Goal: a change in volume per atom of -4.147 % for TaPbSe2 (P-6m2), within 0.200 %, by choice of pressure. The runs are done with r2SCAN in VASP. The choice of settings is limited to 1, 2, 3 and 4 GPa.

The first run, at 4 GPa, gives -5.239 %.
The first result, taken at an end of the range, was too low. This leaves only one direction open. Running with 3 GPa gives -4.080 %.
This falls within the tolerance. The search is complete after two runs.
For exactly -4.147 %, interpolation between the runs gives a setting of about 3.06 GPa.